Runs with PET-OMat-S in UPET are used to determine the pressure at which TaNbS5 (Imma) has a change in volume per atom of −2.71 %, within 0.10 %. Calculations are available only at 0.5, 1, 1.5 and 2 GPa.

A first run at 1 GPa yields −1.44 %. The result exceeds the target, and a second point is needed to see which way to go. At 1.5 GPa the value is −2.12 %. On a linear estimate from the two latest runs, the target lies near 1.93 GPa. The nearest setting is 2 GPa, giving −2.77 %. This meets the target within the tolerance, so the search is complete after three runs.